Calculations with PBE in VASP were used to establish the biaxial strain in its plane at which FeI2 (single layer) attained a work function of 5.040 eV, with a tolerance of 0.005 eV. The grid of settings comprised 0, +0.5, +1 and +2 % only.

The first run, at 0 %, gave 4.989 eV. A value that was too low came from the first run, which used an extreme setting. The remaining settings all lay on one side, so +0.5 % was taken next, with a result of 5.013 eV. From the last two points, a linear estimate put the target at roughly +1.06 %. The closest setting, +1 %, was used next and gave 5.037 eV. This was within the tolerance, and the search ended.

Each calculation reported in this section appears in the table below, in the order in which it was run.

| strain (%) | work function (eV) |
|---|---|
| 0 | 4.989 |
| 0.5 | 5.013 |
| 1 | 5.037 |